Finding the share of Bi replaced by Sb that gives a target lattice parameter c for MgBi2O6 (P4_2/mnm)

For MgBi2O6 (P4_2/mnm), I searched for the share of Bi replaced by Sb that gives a lattice parameter c of 9.501 Å within 0.020 Å, using r2SCAN in the unnamed plane-wave code. Only 0, 25, 50, 75 and 100 % can be run, and nothing in between.

Starting at 25 % gives 9.646 Å.
That is too high, and one run does not show which direction helps, so I ran 75 % as well: 9.397 Å.
Fitting a line through the last two results puts the target near 54 %. I ran the nearest setting, 50 %: 9.510 Å.
The target was 9.501 Å, and this result is within the tolerance, which ends the search.